# Screening crystals that contain phosphorus for a given longitudinal speed of sound

Which of the 13 crystals that contain phosphorus has a longitudinal speed of sound of 5.07 km/s, to within 0.09 km/s? Calculations with PBEsol in VASP answer this, taking one candidate at a time.

Values of mean atomic mass, already known for all candidates, are as follows.

```
candidate    structure  mean atomic mass (u)
GaIn3Sb2P2        Amm2                    90
AlGa4P5            R3m                    46
Al2GaP3          I-4m2                    36
ZrTiCo2P2        P-4m2                    53
Al3GaSb3P           Pm                    68
Y4P3S            Pm-3m                    60
Al3Ga2As3P2        R3m                    51
Mg6SbAs2P         Fmm2                    45
GaInP2             R3m                    62
Al3SbAsP          Imm2                    51
GaIn2P3           P3m1                    65
K2TaPO6          Fm-3m                    39
AlGa2AsP2        I-4m2                    51
```

In earlier results for crystals that contain phosphorus, the longitudinal speed of sound mostly falls as the mean atomic mass rises: a higher mean atomic mass goes with a lower longitudinal speed of sound. The candidates are chosen accordingly.

Starting with GaIn3Sb2P2, the calculated longitudinal speed of sound is 4.13 km/s. The result falls short of the target. The next candidate has a lower mean atomic mass: Al3GaSb3P (68 u), giving 4.88 km/s. A linear estimate gives about 62 u for the mean atomic mass required. Among the candidates not yet calculated, GaInP2 is closest at 62 u. Its result is 5.30 km/s. A straight line through the last two results puts the target at a mean atomic mass of about 65 u. Of the crystals left, GaIn2P3 comes nearest, with 65 u, and gives 5.10 km/s. The tolerance is met, and this crystal is the one looked for. The search took four runs.